At which pressure does the mean nearest-neighbour distance of SiGeO4 (Imm2) reach 1.623 Å, within 0.001 Å? Calculations with PET-MAD-S 1.6 in UPET answer this. The accessible settings are limited to 0, 2.5, 5 and 7.5 GPa.

A first run at 0 GPa yields 1.633 Å. The current value is too high. It is known that pressure usually brings the atoms closer together, so the search moves to 2.5 GPa and obtains 1.627 Å. By a straight line through the last two results, the target lies at about 4.2 GPa. Run at the nearest setting, 5 GPa: 1.623 Å. The target 1.623 Å is met within the tolerance, which ends the search after three runs.